# Selection among films that contain phosphorus by ionisation energy

The task is to find, among 10 films that contain phosphorus, one with an ionisation energy within 0.02 eV of 5.63 eV. Each candidate requires a separate r2SCAN calculation in VASP.

The mean nearest-neighbour distance of each candidate is known from earlier calculations and is listed below.

```
candidate         crystal structure   film  mean nearest-neighbour distance (Å)
In4CdP4Se(11-20)                R3m  6.3 Å                                2.527
Ba2PCl(11-20)                  R-3m  6.9 Å                                3.105
Ga2In3P5(100)                 I-4m2  4.0 Å                                2.387
Al3Ga2P5(010)                    Cm  5.8 Å                                2.333
AlGa2As2P(010)                 Imm2  4.0 Å                                2.342
Al5SbAs3P(010)                   Cm  4.1 Å                                2.374
AlGa4P5(11-20)                  R3m  5.8 Å                                2.333
Al2AsP(100)                  Pmn2_1  7.9 Å                                2.349
CuPN2(110)                    I-42d  9.3 Å                                1.714
AlInSbP(11-20)                  R3m  8.5 Å                                2.467
```

The choice is guided by earlier results for films that contain phosphorus, in which a larger mean nearest-neighbour distance was mostly accompanied by a lower ionisation energy. Run 1: In4CdP4Se(11-20), 5.47 eV. Too low. Next: AlInSbP(11-20), with a smaller mean nearest-neighbour distance (2.467 Å). Result: 5.31 eV. For AlInSbP(11-20) the value departs from the target against the expected trend. Factors other than the mean nearest-neighbour distance evidently contribute, and the search proceeds. Since the value lies below the target, AlGa2As2P(010) is chosen for its smaller mean nearest-neighbour distance of 2.342 Å. It yields 5.64 eV. With this result the crystal matches the target of 5.63 eV within the tolerance, and the search stops.